Our question is this: which share of Sb replaced by P brings the volume per atom of ZnSnSb2 (I-42d) to 28.6 Å³, to within 0.4 Å³? To find out, we run calculations with MACE-MPA-0+D3(BJ) in MACE. One practical point before we go on: calculations can be done only at 0, 25, 50, 87.5 and 100 %.

At 87.5 %, the first calculation gives 23.5 Å³. This value is below the target. With only one run, we cannot yet tell which direction helps, so we try 50 % next and get 26.2 Å³. With a straight line through the two latest results, we expect the target near 17 %. The nearest setting we have is 25 %, and there we get 28.5 Å³. Good, that lies within the tolerance of the target value. The search ends here.

The table below lists every run described above, in the order in which it was made.

| share replaced (%) | volume per atom (Å³) |
|---|---|
| 87.5 | 23.5 |
| 50 | 26.2 |
| 25 | 28.5 |